# Target volume per atom for W4Se3S5 (P3m1): a scan over biaxial strain in the (0001) plane

The aim is to find the biaxial strain in the (0001) plane at which the volume per atom of W4Se3S5 (P3m1) reaches 18.30 Å³, within 0.04 Å³. Calculations with PBE+D3(BJ) in VASP 6.6.1 answer this. Runs were possible only at the settings -3, -2, -1 and 0 %.

At -1 %, the calculation yields 18.01 Å³. The value obtained so far is too low. Since stretching a crystal usually gives it more volume, the search moves to 0 %. This run gives 18.30 Å³. This is close enough to the target value of 18.30 Å³. The search therefore ends.